Among 11 crystals that contain bismuth, a crystal with an effective hole mass of 0.286 mₑ, within 0.020 mₑ, was sought. Candidates were calculated one after another with rev-vdW-DF2 in VASP 6.6.1. The minimum direct gap of each candidate was known from earlier calculations and is listed in the table below.

```
candidate   structure  minimum direct gap (eV)
BiCl             C2/m                      0.5
Sr2Bi2Se5       P-3m1                      0.6
GeBi2Te3Se        R3m                      0.3
BiSbTe2S           Cm                      0.5
AgBiPCl           R3m                      1.3
Ga2BiBr           R3m                      0.5
Bi2S2O         P4/nmm                      0.9
BiSbS2I2       Pmn2_1                      1.6
InBi3S6           R3m                      0.7
AgBiNF           P3m1                      1.3
ScGe2BiTe5       P3m1                      0.7
```

Since earlier results for crystals that contain bismuth had mostly paired a larger minimum direct gap with a larger effective hole mass, this relation was used to pick the next candidate.

The first candidate, Sr2Bi2Se5, gave an effective hole mass of 0.424 mₑ. Since the value was above the target, the search moved to a smaller minimum direct gap with BiCl, at 0.5 eV, which gave 0.273 mₑ. The result matched the target of 0.286 mₑ within the tolerance, so this crystal was the one sought.